Goal: a density of 6.461 g/cm³ for Ba2YCu3O8 (P4/mmm), within 0.010 g/cm³, by tuning the biaxial strain in the (001) plane. Calculations: SevenNet-l3i5 in SevenNet 0.13.0. The settings open to me are -3, -2, -1 and 0 %, and nothing else.

I started at 0 % and got 6.323 g/cm³. So far the result is too low. I know that stretching a crystal usually lowers its density, so the next setting to try was −1 %. It gave 6.394 g/cm³. A straight line through the last two runs reaches the target at about −1.9 %. The nearest setting available is −2 %, which gives 6.466 g/cm³. This is within tolerance, so the search ends after three runs.

I list every run so far below, in the order in which it was made.

```
strain (%)  density (g/cm³)
0                     6.323
−1                    6.394
−2                    6.466
```